### Strain along [111] under uniaxial stress as a route to a target phonon-limited electron mobility at 300 K along the stress in CdS (zinc blende)

Calculations with r2SCAN in VASP are used to find the strain along [111] under uniaxial stress at which CdS (zinc blende) has a phonon-limited electron mobility at 300 K along the stress of 413.4 cm²/(V s). A deviation of up to 0.7 cm²/(V s) is accepted. For the mobility, the bands were fitted to HSE06 in VASP, and the electron–phonon couplings come from a GGA in Quantum ESPRESSO. Only -1.5, -0.75, 0, +0.75 and +1.5 % are possible as settings for the runs.

The first setting is 0 %, and it gives 415.4 cm²/(V s). The value lies above the target. Since the direction is not yet known, a second run follows at -0.75 %. It gives 413.7 cm²/(V s). This is within the tolerance. The search is complete.